Question: at which biaxial strain in its plane does the film height of Hf4Te3Se2S3 (single layer) reach 3.80 Å, within 0.01 Å? Calculations with PET-MAD-S 1.6 in UPET answer it. Runs are available only at -2, -1, 0, +1 and +2 %.

The first run is at 0 %. It gives 3.88 Å.

This is above the target. To find the direction, a second run is made at +2 %. It gives 3.79 Å. This is within the tolerance. The search ends.